## How to set the shear strain between [110] and [001] so that Ga2Pt (antifluorite) reaches a chosen mean nearest-neighbour distance

The question is at which shear strain between [110] and [001] the mean nearest-neighbour distance of Ga2Pt (antifluorite) reaches 2.600 Å, within 0.001 Å. I answered it with PET-OMat-S calculations in UPET. The choice is limited to 0, +1.12, +2.25 and +3.38 %, so any answer has to be one of those.

At 0 % the result is 2.607 Å. Too high on the first try, and that try was already at one end of the range. So the remaining candidates all lie on one side, and the next run uses +1.12 %, giving 2.603 Å. The linear estimate through the last two runs is about +2.0 %. Running the nearest setting, +2.25 %, gives 2.600 Å. The result is within the tolerance around the target, which ends the search after three runs.

To keep things easy to follow, all runs are collected below in the order they were done.

```
strain (%)	mean nearest-neighbour distance (Å)
0	2.607
1.12	2.603
2.25	2.600
```